### Screening crystals that contain titanium by formation energy

Which of 9 crystals that contain titanium has a formation energy of −0.7264 eV/atom, within 0.0500 eV/atom? We calculate the formation energy for one candidate at a time, with PET-OMat-S in UPET. Earlier calculations give the mean nearest-neighbour distance of each candidate:

| candidate | mean nearest-neighbour distance (Å) |
|---|---|
| TiNbAl2Ru4 (P4/mmm) | 2.65 |
| Ti2AlCu (I4/mmm) | 2.77 |
| HfTiGe2 (P4/mmm) | 2.66 |
| TiNbCN (I-4m2) | 2.16 |
| ZrTiSiGe (Pm) | 2.59 |
| ZrTiTa2Si4 (Pmm2) | 2.61 |
| TiTaAg2 (P4/mmm) | 2.85 |
| ZrTi2Ta2N5 (Immm) | 2.18 |
| Ti4TaN5 (P-6m2) | 2.16 |

Among crystals that contain titanium, a larger mean nearest-neighbour distance mostly goes with a higher formation energy, according to earlier results. This helps us choose.

Starting with TiTaAg2, we get a formation energy of 0.2209 eV/atom. That is too high, so the next crystal should have a smaller mean nearest-neighbour distance: ZrTi2Ta2N5, with 2.18 Å. It gives −1.4437 eV/atom. This lies below the target. A crystal with a larger mean nearest-neighbour distance comes next, namely ZrTiSiGe (2.59 Å), and the result is −0.7505 eV/atom. That matches −0.7264 eV/atom closely enough, and we have found our crystal.